## Finding the biaxial strain in the (001) plane that gives Zr2Al (I4/mcm) a chosen volume per atom

This section looks for the biaxial strain in the (001) plane at which Zr2Al (I4/mcm) has a volume per atom of 21.473 Å³. A deviation of 0.020 Å³ is allowed. The calculations use EAM in LAMMPS 22 Jul 2025. We were limited to runs at -0.8, 0, +0.8 and +1.6 %.

At 0 %, the first run gives 21.361 Å³.

So far the result is too low. Since stretching a crystal usually gives it more volume, the next setting should be +0.8 %. The run with +0.8 % gives 21.476 Å³. The target of 21.473 Å³ is met within the tolerance. The search took two runs.